For 13 crystals that contain hafnium, the question is which one reaches an effective electron mass of 0.54 mₑ within 0.04 mₑ. One candidate after another is calculated with GLLB-SC, using GPAW. The calculations start from structures previously relaxed with r2SCAN.

The following table lists the minimum direct gap of each candidate, known from earlier calculations.

| candidate | minimum direct gap (eV) |
|---|---|
| HfZnN2 (R-3m) | 4.135 |
| Hf3N4 (I-43d) | 3.762 |
| HfGe5N8 (R-3m) | 1.996 |
| Ba2HfTiO6 (Fm-3m) | 4.692 |
| HfSnO4 (P4/mmm) | 2.902 |
| HfPbO3 (cubic perovskite) | 4.680 |
| Zr2HfTiO8 (P2) | 5.460 |
| ZrHfSe4 (P2_1/m) | 1.457 |
| HfSiO4 (P-42_1m) | 6.116 |
| Hf2SnPbO6 (Amm2) | 4.223 |
| HfSnTe2Se2 (C2) | 1.133 |
| HfTiGe2O8 (C2/m) | 3.518 |
| Hf2SiGeO8 (Cmm2) | 5.349 |

Earlier results for crystals that contain hafnium show that those with a larger minimum direct gap mostly have a larger effective electron mass, and this guides the choice. The first candidate is Zr2HfTiO8, with a calculated effective electron mass of 1.25 mₑ. A smaller minimum direct gap is needed after this high result, and HfTiGe2O8, at 3.518 eV, is calculated next, giving 0.57 mₑ. In total two runs were needed to find the crystal that was looked for.